Calculations with PBEsol in Quantum ESPRESSO determine which biaxial strain in the (0001) plane brings the phonon-limited electron mobility at 300 K normal to the strained plane of InAlN2 (P3m1) to 990.7 cm²/(V s), within 4.0 cm²/(V s). For the mobility, the bands were fitted to HSE06 in VASP, and the electron–phonon couplings come from a GGA in Quantum ESPRESSO. The available settings are restricted to -1.6, -0.8, 0, +0.8 and +1.6 %.

At -1.6 %, the first calculation yields 1012.1 cm²/(V s). Because the starting setting lies at the edge of the range and its result is too high, the remaining settings all lie on one side. Of these, 0 % is run next and yields 980.1 cm²/(V s). A straight line through the last two runs reaches the target at about -0.53 %. The nearest available setting is -0.8 %, which gives 990.9 cm²/(V s). This is within the tolerance of the target, and the search stops after three runs.